The biaxial strain in the (0001) plane at which MgZnSe2 (P3m1) attains a specified mean nearest-neighbour distance

At which biaxial strain in the (0001) plane does the mean nearest-neighbour distance of MgZnSe2 (P3m1) reach 2.4734 Å, within 0.0010 Å? This is determined here through PET-MAD-S 1.6+D3(BJ) calculations in UPET 0.3.1. The runs were restricted to -1, 0, +1 and +2 %, and no other settings can be evaluated.

A first calculation is made at +1 %, with the result 2.4825 Å.

At this stage the result is too high. It is known that stretching a crystal usually moves its atoms apart. The search therefore moves to 0 %, where the value is 2.4739 Å.

The search is complete after two runs: 0 % gives 2.4739 Å, meeting the target.